### Search over biaxial strain in the (100) plane for a specified mean nearest-neighbour distance of BaCaZrHfO6 (I-4)

The aim is to establish, by MACE-MPA-0 calculations in MACE 0.3.16, the biaxial strain in the (100) plane at which the mean nearest-neighbour distance of BaCaZrHfO6 (I-4) equals 2.2003 Å to within 0.0010 Å. Only the settings -1, -0.5, 0, +0.5 and +1 % are available for calculation.

We began at 0 %, which gives 2.2069 Å. With the current result too high, the search moves to −0.5 %, because stretching a crystal usually moves its atoms apart. The new value is 2.2003 Å. This meets the target of 2.2003 Å within tolerance. The search is complete after two runs.